**A crystal with a chosen density of states near the Fermi level from among crystals that contain tantalum**

We seek, among 10 crystals that contain tantalum, a crystal with a density of states near the Fermi level of 0.720 states/eV per atom to within 0.020 states/eV per atom. Each candidate is calculated in turn with PBEsol, using GPAW.

As a starting point, the following table lists the mean nearest-neighbour distance for each candidate, as known from earlier calculations.

```
candidate,structure,mean nearest-neighbour distance (Å)
TaCu,R-3m,2.76
Ti3Ta3SiGe2,P-62m,2.58
TaNbMo,P3m1,2.75
TaNb3As2P2,Cm,2.54
TaMoCN,R3m,2.13
TaVRu2,P4/mmm,2.60
TaNbW2,F-43m,2.78
TaIr,P4/mmm,2.79
HfTaVC3,Imm2,2.18
HfTa2C3,I4/mmm,2.23
```

Earlier results for crystals that contain tantalum show that those with a larger mean nearest-neighbour distance mostly have a higher density of states near the Fermi level as well, and this guides the choice among the candidates.

For the first candidate, HfTaVC3, the density of states near the Fermi level is found to be 0.387 states/eV per atom.

As the last result is too low, we move to TaNb3As2P2, whose mean nearest-neighbour distance is larger at 2.54 Å, and obtain 0.168 states/eV per atom.

The result for TaNb3As2P2 departs from the target, against the rule of thumb, which makes clear that the mean nearest-neighbour distance is not all that counts. The search proceeds nonetheless. Since the result falls short of the target, we turn to a larger mean nearest-neighbour distance and take TaIr, with 2.79 Å, which gives 0.728 states/eV per atom.

This meets the target 0.720 states/eV per atom within the tolerance, and the search among the crystals concludes after three runs.